The task is to find the pressure at which the change in volume per atom of CsK2Sb (Heusler) reaches -14.33 %, within 0.70 %. Each run is a PBEsol calculation in VASP 6.6.1. Calculations can be performed at 1.5, 3, 4.5 and 6 GPa only.

A first calculation at 4.5 GPa gives -18.26 %.
Too low, but a single run cannot show which way to move. The second run, at 6 GPa, yields -21.65 %.
The linear estimate from the last two runs is about 2.8 GPa. The run at 3 GPa, the closest available setting, gives -14.01 %.
That lies within the tolerance, which ends the search.